We ask which of 9 crystals of space group Pa-3 has a formation energy of -1.8772 eV/atom, within 0.0700 eV/atom. We compute the formation energy for one candidate at a time with MACE-MPA-0 in MACE.

Previous calculations provide the volume per atom for all candidates. The table below collects them.

```
candidate  volume per atom (Å³)
NbAs2                    21.799
MgO2                      9.873
IrO2                     10.179
NiS2                     14.741
SnO2                     11.437
RhTe2                    23.092
CoSb2                    20.219
IrSe2                    18.652
WP2                      17.758
```

Among crystals of space group Pa-3, those with a larger volume per atom mostly have a higher formation energy, according to earlier results. The search uses this trend. The first candidate is IrO2. Its formation energy comes out as -0.8538 eV/atom. The value lies above the target, so we move to a smaller volume per atom. MgO2 has 9.873 Å³ and gives -1.8390 eV/atom. This crystal is therefore the one sought, and the search ends.